Candidates: 11 crystals that contain oxygen. Target band gap: 2.59 eV, within 0.10 eV. Method: LDA+U in SIESTA, one candidate at a time. Structure relaxation used a different method: PBEsol.

Below, each candidate appears with its known mean atomic mass.

| candidate | mean atomic mass (u) |
|---|---|
| MgTiO3 (R-3) | 24.0 |
| KNbO3 (R3m) | 36.0 |
| ZnCr2O4 (spinel) | 33.3 |
| MnSO4 (Cmcm) | 25.2 |
| Sr2ZrTiO6 (Pmm2) | 41.0 |
| ZrSi2O6 (C222) | 27.0 |
| BaSn2PbO6 (I4mm) | 67.8 |
| ZrHf2TiO8 (P-42m) | 52.0 |
| Sr2ZrTiO6 (Fm-3m) | 41.0 |
| HfTiO4 (Pmc2_1) | 48.4 |
| TiPbSeO2 (Pmm2) | 73.2 |

The choice is guided by earlier results for crystals that contain oxygen. There, a higher mean atomic mass usually means a smaller band gap.

1. The search starts with MgTiO3. The result is 3.91 eV.
2. The result is too high. Next is Sr2ZrTiO6 (Pmm2), with a higher mean atomic mass (41.0 u). It gives 2.63 eV.

This is the crystal that was looked for. The search took two runs.